# Finding the biaxial strain in the (11-20) plane that gives Si3N4 (P31c) its target strain normal to the plane

We want the biaxial strain in the (11-20) plane at which the strain normal to the plane of Si3N4 (P31c) comes to 0.35 %, give or take 0.06 %. Calculations with MACE-MPA-0 in MACE should tell us. For this study, runs are limited to -1, -0.5, +0.5 and +1 %, with nothing in between.

At +0.5 %, the first result is −0.32 %. So far the result is too low. We know that a crystal that is stretched in a plane usually gets thinner across it, so that points to −1 % as the next setting. It gives 0.65 %. A linear estimate from the last two points puts the target near −0.54 %, so we run the closest setting, −0.5 %, and get 0.32 %. That is inside the tolerance, so the search stops here after three runs.

All of the runs mentioned so far are summarised below, in the sequence in which they were made.

```
strain (%)  normal strain (%)
0.5                     −0.32
−1                       0.65
−0.5                     0.32
```